The question is which biaxial strain in the (001) plane gives AlGa2InPN3 (Pm) a mean nearest-neighbour distance of 1.9828 Å, within 0.0010 Å. It was answered by calculations with LDA in CP2K. Calculations are available only at the following settings: -3, -2, -1 and 0 %.

The first run, at 0 %, gives 2.0025 Å.

The value so far is too high. Since stretching a crystal usually moves its atoms apart, the next setting to try is -1 %, which gives 1.9961 Å.

A straight line through the last two runs reaches the target at about -3.1 %. The nearest available setting is -3 %, which gives 1.9831 Å.

That is close enough to the target of 1.9828 Å, and the search ends.

Each run discussed above appears in the table below, in the order it was performed.

| strain (%) | mean nearest-neighbour distance (Å) |
|---|---|
| 0 | 2.0025 |
| -1 | 1.9961 |
| -3 | 1.9831 |